# Matching a chosen elastic constant C33 among crystals that contain sulfur: a worked exercise

Our target is an elastic constant C33 of 212.7 GPa, with a tolerance of 2.0 GPa. The candidates are 12 crystals that contain sulfur. We compute their elastic constants C33 one by one with PET-OMat-S in UPET. We already know the volume per atom for every candidate from earlier calculations. They are collected in the following table.

```
candidate          volume per atom (Å³)
CaMnSeS (R3m)                     21.69
Cd5Hg2S7 (R3m)                    26.38
Zn2CdHgS4 (P-42m)                 23.18
Mg2Zn5CdS8 (R3m)                  21.62
Mg5Te4S (R3m)                     32.05
Sr2MgS3 (P-3m1)                   24.27
LiScS2 (R-3m)                     18.00
Hg5SeS4 (I-4m2)                   27.73
MgZn2Se2S (P-3m1)                 19.01
ZnCuTeS (R3m)                     22.55
Hg3Te2S (P3m1)                    33.55
Co3PtSnS2 (R-3m)                  15.03
```

Earlier results give us a guide for crystals that contain sulfur. In them, the volume per atom and the elastic constant C33 mostly move in opposite directions. So a larger volume per atom points to a lower elastic constant C33.

The search begins with MgZn2Se2S, which gives 120.4 GPa. That value is too low. A smaller volume per atom should help, so we try Co3PtSnS2 (15.03 Å³). The result is 211.4 GPa. The value matches the target within the tolerance. This crystal is the one sought, found after two runs.